Adjustment of the strain along [111] under uniaxial stress for a chosen mean nearest-neighbour distance of AlRu (CsCl type)

The question here is at which strain along [111] under uniaxial stress the mean nearest-neighbour distance of AlRu (CsCl type) reaches 2.500 Å, within 0.004 Å. I answered it with PBEsol calculations in VASP. Only a fixed set of settings could be run, namely -3, -2, -1 and 0 %.

The starting point was 0 %, where the value came out as 2.577 Å. The last result was too high, and because stretching a crystal usually moves its atoms apart, the following run used -1 %. It returned 2.552 Å. A linear estimate from the last two results puts the target near -3.1 %. I used the closest available setting, -3 %, which gave 2.500 Å. This falls within the tolerance, and the search was complete.